At which biaxial strain in the (100) plane does the volume per atom of WMoO6 (Pmma) reach 14.061 Å³, within 0.050 Å³? PET-OMat-S calculations in UPET answer this. The entries for this crystal cover -2, -1, 0, +1 and +2 % and no other settings.

A first calculation at 0 % yields 14.318 Å³. The last result is too high. As stretching a crystal usually gives it more volume, the next candidate is -2 %, whose run gives 13.800 Å³. A linear estimate through the last two points gives about -1.0 %, so the next run is at -1 %. It yields 14.057 Å³. The result meets the target of 14.061 Å³ within the tolerance. The search is complete.